Matching a desired band gap within crystals of four elements

Which of 9 crystals of four elements has a band gap of 4.8 eV, within 0.2 eV? To answer this, the band gap is calculated candidate by candidate at the HSE06@PBE level using GPAW 26.7.0. The geometries used here were obtained from earlier relaxations with r2SCAN.

Each candidate is listed below together with its mean atomic mass, which is known beforehand.

```
candidate           mean atomic mass (u)
Al3InP2O10 (P1)                     26.1
MgZnCd2Se4 (Pm)                     78.8
Pb6Te3Se2S (C2/m)                  151.3
CsAlSiO4 (P6_3)                     36.0
Al4Ga2As3P3 (Pm)                    47.1
HfAl2MoO8 (Cm)                      38.0
Ag2GePbO4 (P-6m2)                   69.9
K3AuSi3Ge (Pmn2_1)                  58.9
SrHfAl2O6 (I-42m)                   41.6
```

Earlier results for crystals of four elements indicate that those with a higher mean atomic mass mostly have a smaller band gap, and this trend guides the choice of candidates.

1. We begin with Pb6Te3Se2S, for which the band gap is 0.9 eV.
2. With the value too low, a lower mean atomic mass is sought, and MgZnCd2Se4 (78.8 u) is selected. It returns 1.8 eV.
3. The result is below the target, so Al3InP2O10, with a lower mean atomic mass of 26.1 u, is calculated next and gives 4.8 eV.

This crystal thus satisfies the target, and the search ends after three runs in total.